Using LDA in VASP 6.6.1, we look for the biaxial strain in the (001) plane at which YNiSb (half-Heusler) has a mean nearest-neighbour distance of 2.683 Å, give or take 0.002 Å. Calculations are only available at the following settings: -1.6, -0.8, 0, +0.8 and +1.6 %.

To begin with, we calculate at 0 % and get 2.693 Å. With the value too high at this point, the physics helps: stretching a crystal usually moves its atoms apart. Following that, the next setting is -0.8 %, which gave 2.682 Å. This meets the target of 2.683 Å within the tolerance, so no further runs are needed.